Finding a crystal of a chosen formation energy among crystals that contain aluminium

Sought: which of 13 crystals that contain aluminium has a formation energy of −0.830 eV/atom, within 0.050 eV/atom. The formation energy is calculated with PBEsol in Quantum ESPRESSO, one candidate at a time.

Values of volume per atom from earlier calculations are given for each candidate in the table below.

```
candidate,structure,volume per atom (Å³)
Al3NiRu2,Cmmm,12.722
TiAl,Pmmm,16.298
TiAlPd2,Heusler,14.751
InAlN2,I-42d,12.718
CaAlSiH,P3m1,16.721
AlGaIn2Sb4,I-4,31.462
Al2NiRh,P4/mmm,12.475
AlGa2BN4,Pm,9.683
CaAlCd,P-62m,23.199
Sc3AlGaN5,Cm,10.301
Sc3Al2GaN6,Amm2,11.709
LiAlGeO4,I-4,12.207
AlGa3As3P,Pm,22.074
```

Among crystals that contain aluminium, a larger volume per atom has mostly gone with a higher formation energy in earlier results. The choice is guided by this.

1. First candidate: Al3NiRu2. Result: −0.702 eV/atom.
2. Since the last value exceeds the target, a candidate with a smaller volume per atom is chosen. LiAlGeO4 (12.207 Å³) gives −2.301 eV/atom.
3. Since the last value falls short of the target, a candidate with a larger volume per atom is chosen. InAlN2 (12.718 Å³) gives −0.742 eV/atom.
4. Too high. Next comes Al2NiRh, whose volume per atom is smaller (12.475 Å³). Result: −0.852 eV/atom.

The target of −0.830 eV/atom is met by this crystal. The search is complete after four runs.